This search looks among 10 crystals that contain aluminium for one with a formation energy of −0.832 eV/atom, within 0.030 eV/atom. Candidates are calculated one by one with PET-MAD-S 1.6 in UPET.

For each candidate, earlier calculations provide the mean nearest-neighbour distance. These values are given in the table.

```
candidate	mean nearest-neighbour distance (Å)
ScAlIn2As4 (P3m1)	2.5680
InAlN2 (Pmc2_1)	1.9575
NbAl5 (P6_322)	2.7927
AlIn3B2P6 (Cm)	2.1835
AlGaTlP3 (Imm2)	2.4146
AlBP2 (R3m)	2.0802
ScAl2GaN4 (P-42m)	1.9390
LiAl2AgTe4 (I-4)	2.6658
Al2GaP3 (I-4m2)	2.3666
ZnAl (CsCl type)	2.7200
```

We choose candidates using a trend in earlier results for crystals that contain aluminium. In these, the formation energy is mostly higher when the mean nearest-neighbour distance is larger. AlIn3B2P6 is the first candidate. It gives −0.141 eV/atom. Since the value is too high, we move to a smaller mean nearest-neighbour distance. The candidate is ScAl2GaN4 (1.9390 Å), which gives −1.383 eV/atom. The last two results, on a straight line, put the target near 2.0475 Å in mean nearest-neighbour distance. The nearest remaining candidate, AlBP2 (2.0802 Å), gives −0.340 eV/atom. A straight line through the last two results puts the target at a mean nearest-neighbour distance of about 2.0136 Å. Of the candidates left, InAlN2 comes nearest, with 1.9575 Å. It gives −0.851 eV/atom. This is the crystal we were looking for. No more candidates are needed.